There are 10 gold-doped crystals to choose from. We want one with a substitution energy of 6.036 eV, give or take 0.400 eV. Each candidate is calculated in turn with r2SCAN in the unnamed plane-wave code. Past calculations have worked out the distance to the site's neighbours for each of these crystals. The table below collects them.

```
candidate    crystal structure                      defect  mean distance to neighbours (Å)
Pt3Ru2                    R-3m  Au-doped, cell of 35 atoms                           2.8092
ZnCdSi2As4                 I-4  Au-doped, cell of 64 atoms                           2.5358
Ge2SnTe2Se                  Cm  Au-doped, cell of 24 atoms                           3.0409
Co5NiS8                  F-43m  Au-doped, cell of 56 atoms                           2.3507
Si3N4                     P31c  Au-doped, cell of 28 atoms                           2.0799
Al4NiPtIrRu               Pmmm  Au-doped, cell of 32 atoms                           2.8184
Ag2SiTe3                Cmc2_1  Au-doped, cell of 36 atoms                           2.7500
Ca2SnO4                   Pbam  Au-doped, cell of 28 atoms                           2.1551
PdSe2                     Pa-3  Au-doped, cell of 24 atoms                           2.7304
Si2N2O                  Cmc2_1  Au-doped, cell of 40 atoms                           2.0467
```

The choice follows a trend seen in earlier results for gold-doped crystals. In these crystals, the substitution energy mostly falls as the distance to the site's neighbours rises. A larger distance to the site's neighbours usually means a lower substitution energy. For Au-doped Ag2SiTe3, the first candidate, the substitution energy is 0.311 eV. That is too low. So the next crystal should have a smaller distance to the site's neighbours. We pick Au-doped Co5NiS8, with 2.3507 Å. It gives 1.271 eV. To bring the value up, we need a smaller distance to the site's neighbours. Au-doped Si2N2O has 2.0467 Å and gives 10.542 eV. Draw a straight line through the last two points. It reaches the target at a distance to the site's neighbours of roughly 2.1945 Å. Au-doped Ca2SnO4, at 2.1551 Å, is the closest match left. It gives 5.869 eV. The result is within the tolerance of the target value. This crystal is the answer.